**Finding the strain along [110] under uniaxial stress that gives SrTiO3 (cubic perovskite) a chosen uniaxial stress**

For SrTiO3 (cubic perovskite), the question is which strain along [110] under uniaxial stress brings the uniaxial stress to −5.59 GPa within 0.60 GPa. Calculations with PBEsol in VASP were used to find out. For this part of the report, the only settings that could be modelled were -2, -1, +1 and +2 %.

At −1 %, the first calculation gives −2.93 GPa.

It is known that more stretching needs more tensile stress. As the result up to this point was too high, this pointed towards −2 %, which gave −5.97 GPa. The result is within the tolerance of the target, so the search finished after two runs.